Among 14 crystals that contain sulfur, one with a band gap of 3.06 eV within 0.08 eV is sought. PBE0@PBE calculations in GPAW, one candidate at a time. Geometries come from a relaxation with PBE. Candidates and their known mean atomic mass:

```
candidate,structure,mean atomic mass (u)
InHgAsS3,Cc,81
NaNbS3,R3m,42
Ga4Tl4Te6SeS,Amm2,123
Na2SO,P31m,24
Zn4TeSe2S,P3m1,72
Zn2BeSeS2,P3m1,47
Na2Bi2TeS3,Cm,86
LuAlS3,C2/m,60
Cd2HgSe2S,Imm2,103
Cd2SeSO8,Amm2,39
ZnSnS3,R3c,56
Zn2TeS,P-4m2,73
Zn2Cd2Se3S,Fmm2,78
Pb6SeS5,C2/m,124
```

In earlier results for crystals that contain sulfur, mean atomic masses and band gaps mostly move in opposite directions: a higher mean atomic mass usually means a smaller band gap. This guides the choice.

First candidate: Zn2TeS, 2.46 eV.

Since the result falls short, the next pick has a lower mean atomic mass: ZnSnS3 at 56 u, yielding 1.66 eV.

For ZnSnS3 the value went the wrong way, so mean atomic mass is not the only factor. Continuing. Since the target is undershot, the next candidate is Na2SO, whose mean atomic mass is lower at 24 u, and it returns 3.11 eV.

Close enough to 3.06 eV, so this is the crystal sought.